I looked for the pressure that brings the band gap of TaSbO5 (I4mm) to 1.872 eV, within 0.010 eV, using PBEsol in VASP 6.6.1 and trying one setting after another. For the structures, I took the ones previously relaxed with PBE. I should add that I can only run the calculations at 0, 1.5, 3, 4.5 and 6 GPa and at nothing in between.

To begin with I tried 0 GPa, which gave 1.759 eV. Because the run at the end of the range already gave too low a value, the remaining candidates all lay on one side of it. Of those, 1.5 GPa was next, and it gave 1.866 eV. Since this lies within the tolerance, the search was complete after two runs.